A target electron affinity among films that contain selenium

Which of these 16 films that contain selenium has an electron affinity of 3.190 eV, within 0.060 eV? We find out by calculating one candidate after another with HSE06 in VASP 6.6.1. All structures were first relaxed with PBEsol. The calculations here then started from them.

Earlier calculations give the band gap for each candidate, as follows.

```
candidate          crystal structure                    film  band gap (eV)
Mg2SeS(010)                     Pmmn                   5.3 Å          3.392
Zn2SeS(110)                        –   8 Å, S at the surface          3.074
YInTeSe(11-20)                   R3m                   8.4 Å          1.310
RbLiSe(100)                   P4/nmm                  20.5 Å          3.008
AlAgSeS(010)                      Cc                   4.1 Å          3.551
Zn3Cd2SeS4(11-20)                R3m                   7.9 Å          2.998
Ti3Sn3Se2S10(110)                  –  8 Å, Se at the surface          1.324
ZnHgSeS(11-20)                  P3m1                   8.0 Å          2.198
Pb3SeS2(001)                    Immm                  12.7 Å          1.502
CdHg2Se3(11-20)                 P3m1                   4.3 Å          2.160
MgCdSeS(11-20)                   R3m                   6.2 Å          3.229
BeSe(110)                zinc blende                   3.6 Å          4.414
Mg2TeSe(11-20)                     –  9 Å, Se at the surface          3.524
Ga10Hg5Se6S4(010)                  –   9 Å, S at the surface          1.385
SnPb4TeSe4(11-20)                R3m                   6.5 Å          0.796
SnPb2TeSe2(010)                 Immm                  13.1 Å          0.730
```

Earlier results on films that contain selenium link the two properties. Where the band gap is larger, the electron affinity is mostly smaller, and this guides which candidate to try. Starting with Pb3SeS2(001), we get an electron affinity of 3.316 eV. The result is above the target, so we move to a larger band gap. CdHg2Se3(11-20) has 2.160 eV and gives 3.774 eV. The rule of thumb fails for CdHg2Se3(11-20): its result moves away from the target. The band gap is not the whole story, and we keep going. Since that is too high, we pick a crystal with a larger band gap, namely Zn3Cd2SeS4(11-20) at 2.998 eV. It gives 3.599 eV. Since that is too high, we pick a crystal with a larger band gap, namely AlAgSeS(010) at 3.551 eV. It gives 3.226 eV. This crystal meets the condition, and the search ends here.